**Pressure and the density of Mg2ZnCdO4 (R-3m)**

At which pressure does the density of Mg2ZnCdO4 (R-3m) reach 5.998 g/cm³, within 0.020 g/cm³? Calculations with r2SCAN in VASP answer this question. At present, runs can be set up at 0, 5, 10 and 15 GPa only.

At 0 GPa, the first run gives 5.830 g/cm³. Because pressure raises the density, a value that is too low calls for a move toward 10 GPa. The run there gives 6.148 g/cm³. The last two runs, joined by a straight line, point to about 5.3 GPa. Taking the nearest setting, 5 GPa, gives 5.995 g/cm³. This lies within the tolerance, and the search ends here.

Listed in the following table are all runs, in the order they were made.

```
pressure (GPa)  density (g/cm³)
0                         5.830
10                        6.148
5                         5.995
```